The minimum direct gap of crystals that contain nitrogen: a screening

Among 14 crystals that contain nitrogen, we look for one that reaches a minimum direct gap of 1.6 eV, within 0.2 eV, calculating each candidate with HSE06@PBE in GPAW 26.7.0. PBE provides the relaxed crystal structures that these calculations start from.

We start from the mean atomic mass of each candidate, which the table gives:

| candidate | mean atomic mass (u) |
|---|---|
| YAl3N4 (Cm) | 28 |
| Si5GeN8 (Pm) | 23 |
| Ge2SiN4 (P2_1/m) | 33 |
| Ba2H3Se6N (P-62m) | 64 |
| Ga2B2PN3 (Cm) | 29 |
| YAlIn2N4 (P3m1) | 50 |
| Ge3Sn3N8 (P-6) | 49 |
| Ca2NF (P-3m1) | 28 |
| Si5GeN8 (I-4) | 23 |
| Si2GeN4 (Imma) | 26 |
| AlIn3N4 (P-43m) | 53 |
| Al3InN4 (Pm) | 31 |
| Zr5SiN8 (R-3m) | 43 |
| HfSiN2O (Cm) | 50 |

Earlier results for crystals that contain nitrogen show that those with a higher mean atomic mass mostly have a smaller minimum direct gap, and this guides the choice of the next candidate.

The first candidate, Ca2NF, gives 2.5 eV. A higher mean atomic mass should bring the value down, so we try Ge2SiN4 (33 u) and find 4.2 eV. Ge2SiN4 does not follow the rule of thumb: its result lies further from the target, so more than the mean atomic mass matters. Since the value is too high, we choose AlIn3N4, with a higher mean atomic mass of 53 u. The calculation gives 1.3 eV. This is too low, so the next candidate has a lower mean atomic mass: YAlIn2N4, with 50 u. It gives 1.6 eV. So the search ends here, with the crystal it looks for.